### Worked solution: matching the in-plane stress of GaSe (P-6m2) by choice of biaxial strain in the (11-20) plane

I want the biaxial strain in the (11-20) plane at which GaSe (P-6m2) has an in-plane stress of −1.37 GPa, to within 0.10 GPa. To find it, I run HSE06+D3 calculations in VASP 6.6.1. Only the following settings can be computed: -2, -1, +1 and +2 %.

A first run at +1 % yields 0.62 GPa. The result is too high. I know that more stretching needs more tensile stress, so the next setting is −2 %. It gives −1.43 GPa. This is within the tolerance, so the search ends here after two runs. If I interpolate between the runs, the value −1.37 GPa falls at about −1.91 %.